We search 15 carbon-doped crystals for a gap between filled and empty levels of 0.351 eV, within 0.040 eV, calculating one candidate after another with r2SCAN+rVV10 in the unnamed plane-wave code.

Earlier calculations give the change in volume per atom of each candidate. The table below lists them.

| candidate | crystal structure | defect | change in volume (%) |
|---|---|---|---|
| MoS2 | P6_3/mmc | C-doped, cell of 24 atoms | −0.5 |
| InSe | P-6m2 | C-doped, cell of 32 atoms | −2.5 |
| GaIn3AsN3 | Cm | C-doped, +1% biaxial strain in the (11-20) plane, cell of 32 atoms | 0.1 |
| Sc2AlN3 | P4/mmm | C-doped, cell of 48 atoms | 0.5 |
| CdSiN2 | Pna2_1 | C-doped, cell of 32 atoms | 1.0 |
| Si2Ge3SnN8 | Pm | C-doped, cell of 28 atoms | 1.3 |
| GaSb | zinc blende | C-doped, cell of 32 atoms | −2.6 |
| InAs | zinc blende | C-doped, cell of 32 atoms | −3.4 |
| Li2MnN2 | P-3m1 | C-doped, cell of 45 atoms | 0.7 |
| Li4Zn4AsP3 | P-43m | C-doped, cell of 48 atoms | −3.1 |
| BP | R3m | C-doped, cell of 50 atoms | −2.2 |
| BaLiP | P-62m | C-doped, cell of 27 atoms | −0.9 |
| SrTiO3 | cubic perovskite | C-doped, cell of 40 atoms | 1.4 |
| ZrP2S6 | P4_2/m | C-doped, cell of 36 atoms | −3.1 |
| Si5GeN8 | Pm | C-doped, cell of 42 atoms | 0.9 |

In earlier results for carbon-doped crystals, the gap between filled and empty levels was mostly larger where the change in volume per atom was larger. This tells us which candidate to try next.

We start with C-doped BP: 0.000 eV.

Too low, which points to a larger change in volume per atom. C-doped MoS2, at −0.5 %, gives 0.344 eV.

That matches the target 0.351 eV within the tolerance, so this is the crystal we wanted.